Calculations with PBEsol+D3, performed with SIESTA, are used to establish at which biaxial strain in the (0001) plane the volume per atom of Zn2TeSe (P3m1) comes to 25.576 Å³ within 0.050 Å³. The settings open to calculation are restricted to 0, +1, +2 and +3 %.

At +2 %, the first run yields 25.918 Å³. The value obtained so far is too high. Since stretching a crystal usually gives it more volume, the next run is made at 0 %, which gives 25.249 Å³.

From a straight line through the two most recent results, the target is expected at about +1.0 %. At +1 %, the closest setting available, 25.582 Å³ is obtained. This is within the tolerance, and the search ends.